Matching a wanted elastic constant C33 within a set of crystals of four elements

Which of 8 crystals of four elements has an elastic constant C33 of 127 GPa, within 2 GPa? The elastic constant C33 is calculated for one candidate at a time with Stillinger-Weber in LAMMPS.

The table below lists the mean nearest-neighbour distance of each candidate, taken from previous calculations.

| candidate | mean nearest-neighbour distance (Å) |
|---|---|
| Cd4Te2SeS (P-42m) | 2.63 |
| Zn6TeSe4S (P3m1) | 2.45 |
| Zn3Cd2Te2Se3 (R3m) | 2.55 |
| Hg4Te2SeS (R3m) | 2.65 |
| Zn4HgTe2Se3 (R3m) | 2.52 |
| Zn5HgTeS5 (P3m1) | 2.39 |
| Cd2Hg2SeS3 (P3m1) | 2.54 |
| Zn3Cd2HgS6 (P3m1) | 2.40 |

In earlier results for crystals of four elements, the mean nearest-neighbour distance and the elastic constant C33 mostly move in opposite directions, so that a larger mean nearest-neighbour distance tends to accompany a lower elastic constant C33. This informs the choice of candidate. The search starts with Cd4Te2SeS, and the result is 77 GPa. The last value being too low, Zn3Cd2HgS6 follows, with a smaller mean nearest-neighbour distance of 2.40 Å. It returns 131 GPa. Being too high, the last result points to a larger mean nearest-neighbour distance. Zn4HgTe2Se3, with 2.52 Å, is calculated next and gives 94 GPa. Since the value falls short of the target, the next candidate has a smaller mean nearest-neighbour distance. This is Zn6TeSe4S (2.45 Å), which yields 116 GPa. For the target of 127 GPa, the mean nearest-neighbour distance should lie between 2.40 Å and 2.45 Å, according to the results obtained and the rule applied throughout the search. No untried candidate falls within that window, and the search therefore ends here without a result. The closest value, 131 GPa, was found for Zn3Cd2HgS6.